MgO (rock salt): the share of Mg replaced by Zn that gives a Poisson's ratio of 0.2735 within 0.0050 is sought. Each run uses PET-OMAD-S in UPET. The grid of settings is fixed at 0, 25, 50, 75 and 100 %, so every run has to use one of these.

The first calculation, at 50 %, returns 0.2603. The value is below target. To find the direction, a second run at 25 % gives 0.2305. The result moved away from the target, so 75 %, on the other side, is next: 0.2866. The search ends without a match. The target of 0.2735 falls between the results for 50 % and 75 %, two neighbouring settings, and both miss the tolerance. 75 % comes closest, with 0.2866. Linear interpolation puts the target near 63 %.